The band gap of SiO2 (Pna2_1) depends on the biaxial strain in the (001) plane, and the task is to find the setting at which it equals 5.66 eV within 0.01 eV. All calculations use PBE in Quantum ESPRESSO 7.5. Runs can be carried out only at -3, -1.5, 0, +1.5 and +3 %, so the answer has to be found among these settings.

Starting at 0 %, the calculation returns 5.64 eV. Because the result is too low and a single run cannot reveal the direction to take, a further calculation follows at -1.5 %. It gives 5.70 eV. The closest result is that of 0 %, with 5.64 eV. It belongs to one of the two neighbouring settings -1.5 % and 0 %, whose results enclose the target of 5.66 eV without either falling within the tolerance. A straight line between them reaches the target at about -0.5 %.